Which strain along [100] under uniaxial stress gives NiRu (P4/mmm) a Fermi velocity of 3.93 ×10⁵ m/s? We accept any result within 0.01 ×10⁵ m/s. To find out, we run BLYP calculations in Quantum ESPRESSO. All structures had been relaxed in advance. That relaxation used PBEsol, a different method. Only the following settings can be chosen for a run: -1.5, 0, +1.5 and +3 %.

At +1.5 %, the first calculation yields 3.90 ×10⁵ m/s. We are too low. A single run cannot show the right direction. The second run, at -1.5 %, gives 3.81 ×10⁵ m/s.

A straight line through the two latest points crosses the target at roughly +2.5 %. So we go to +3 %, the nearest setting. This gives 3.93 ×10⁵ m/s. This result is within the tolerance. No more runs are needed.